For K4CdP2 (R-3m), we need the strain along [0001] under uniaxial stress at which its minimum direct gap comes to 1.11 eV within 0.01 eV. We find it with PBEsol runs in PySCF 2.15.1. Geometries were relaxed with LDA before the runs reported here. We can run at 0, +1, +2 and +3 % only.

At +3 %, the first result is 1.04 eV. Starting from an extreme setting left just one direction open once the first value proved too low. Next in line is +1 %, which yields 1.11 eV. That is close enough to the target of 1.11 eV, and the search stops here.